Locating a specified electron affinity among films with (100) faces that contain oxygen

Among 11 films with (100) faces that contain oxygen, one with an electron affinity of 3.52 eV, within 0.20 eV, is sought. Calculations use PBE in Quantum ESPRESSO, one candidate per run.

For each candidate, band gap is already available from earlier calculations:

| candidate | crystal structure | film | band gap (eV) |
|---|---|---|---|
| AlGaO3(100) | C2/m | 17.7 Å | 3.0 |
| ScGaO3(100) | Pnma | 8.1 Å | 2.5 |
| ZnO(100) | P4_2/mnm | 11.2 Å | 1.0 |
| Si3S2O4(100) | – | 8 Å, S at the surface | 4.5 |
| ZrSO(100) | P4/nmm | 9.0 Å | 1.6 |
| MgZnO2(100) | Pmn2_1 | 5.0 Å | 2.2 |
| YScO3(100) | Pnma | 5.7 Å | 3.1 |
| YNbO4(100) | P2_1 | 15.6 Å | 2.8 |
| TaInS2O2(100) | Cmmm | 6.8 Å | 0.8 |
| NaTaO3(100) | Cmcm | 3.6 Å | 2.9 |
| GeSnO4(100) | Cmmm | 13.1 Å | 0.7 |

Earlier results for films with (100) faces that contain oxygen show that a larger band gap mostly goes with a smaller electron affinity. This guides the choice among films with (100) faces that contain oxygen.

First run: ZrSO(100), giving 4.34 eV. To bring the value down, a crystal with a larger band gap is taken: ScGaO3(100), at 2.5 eV. Its result is 3.79 eV. From a straight line through the two latest results, the target corresponds to a band gap of about 2.9 eV. The next candidate is NaTaO3(100), at 2.9 eV, with a result of 3.64 eV. The target of 3.52 eV is met by this crystal, and the search stops here.